Using VASP 6.6.1 at the r2SCAN level, we search for the strain along [010] under uniaxial stress that brings the mean nearest-neighbour distance of ZrTiSn2O6 (Pmm2) to 2.0017 Å within 0.0008 Å. Runs are available at -3, -1.5, 0, +1.5 and +3 % and at no intermediate values.

We start at 0 % and obtain 1.9969 Å. The value so far is too low. Since stretching a crystal usually moves its atoms apart, the next run uses +1.5 % and gives 2.0013 Å. Agreement with the target of 2.0017 Å is within the tolerance, which concludes the search after two runs.